### Which of the crystals of two elements has the wanted density of states near the Fermi level

This search goes through 12 crystals of two elements to find one with a density of states near the Fermi level of 0.414 states/eV per atom within 0.020 states/eV per atom. Candidates are calculated one by one using PBE+D3(BJ) in VASP. Earlier calculations give the volume per atom for each of the candidates, as listed below.

| candidate | structure | volume per atom (Å³) |
|---|---|---|
| InS | rock salt | 22.11 |
| Mo2N | R-3m | 11.81 |
| HfSe2 | fluorite | 22.73 |
| BiTe | rock salt | 32.88 |
| NbTe2 | CdI2 type | 25.01 |
| TiCl2 | CdI2 type | 18.91 |
| InS | NiAs type | 22.18 |
| PtPb2 | I4/mmm | 24.14 |
| BiSe2 | P6_3/mmc | 26.91 |
| PdAs2 | I4/mmm | 16.98 |
| NbTe2 | R3m | 25.27 |
| CuO | P4_2/mmc | 10.95 |

For crystals of two elements, earlier results suggest that the volume per atom and the density of states near the Fermi level rise together: a larger volume per atom mostly means a higher density of states near the Fermi level. The choice of candidate follows this rule.

For PtPb2, the first crystal we try, the result is 0.606 states/eV per atom. Too high. We pick PdAs2, whose volume per atom is smaller at 16.98 Å³, and obtain 0.410 states/eV per atom. This is the crystal we were looking for, so the search stops here.